The aim of this part of the work was to locate the share of Ca replaced by Sr for which the entropy at 298 K of Ca3SbN (Pm-3m) equals 39 J/(K·mol of atoms) within a tolerance of 1 J/(K·mol of atoms). The calculations were carried out with PBEsol in VASP 6.6.1. Since runs are possible only at 0, 33.3, 66.7 and 100 %, the answer is restricted to these values.

The search started from 0 %, which gives a value of 30 J/(K·mol of atoms).

The opening run used an extreme setting and fell short of the target. This left settings on only one side to test, so 66.7 % was tried next and yielded 36 J/(K·mol of atoms).

Although the change went the right way, it was too small, and the next calculation was therefore made further on, at 100 %. It yields 39 J/(K·mol of atoms).

This value lies within the tolerance, so the search was complete after three runs.